## Tuning the volume per atom of AlIn2Sb2As (P3m1) through the biaxial strain in the (0001) plane

This search seeks the biaxial strain in the (0001) plane for which the volume per atom of AlIn2Sb2As (P3m1) equals 30.2 Å³ within 0.1 Å³. All runs are LDA calculations in CP2K. Only the settings 0, +1, +2 and +3 % are available for calculation.

The first run, at 0 %, gives 29.9 Å³. The last result was too low. The relevant physical fact is that stretching a crystal usually gives it more volume. Accordingly, +1 % was chosen next. This run gave 30.3 Å³. The target is met within the tolerance. The search ends with this run.